Search over pressure for a chosen band gap in CsF (rock salt)

The band gap of CsF (rock salt) is to be brought to 5.85 eV (tolerance 0.02 eV) by varying the pressure. Each run uses PBE in PySCF 2.15.1. Structures: relaxed with PBEsol before these calculations. Available settings for the runs: 0, 1, 2 and 3 GPa. No other values can be run.

At 0 GPa the first run gives 5.58 eV. The starting setting was the end of the available range, and its value was too low. The search can move in one direction only. Next: 2 GPa, giving 5.84 eV. The run at 2 GPa gives 5.84 eV, which meets the target. Runs made: two runs.